# HfSeS (P3m1): dependence of the minimum direct gap on number of layers

The aim is to find the number of layers at which the minimum direct gap of HfSeS (P3m1) equals 1.55 eV to within 0.01 eV. Calculations were performed with PBE in CP2K. Structural relaxation was carried out beforehand with PBE+D3(BJ). Calculations are available only at 1, 2, 3 and 5 layers.

The first run, at 5 layers, gives 1.41 eV. An end setting was used first and its value is too low. Only one side is left to search, and 2 layers comes next, with 1.61 eV. The target lies between the results at 2 layers and 5 layers, so the next run was made at 3 layers, which gives 1.55 eV. The result agrees with the target of 1.55 eV within the tolerance, so no further runs were made.

The complete set of runs, in the order performed, is given in the following table.

```
layers  minimum direct gap (eV)
5                          1.41
2                          1.61
3                          1.55
```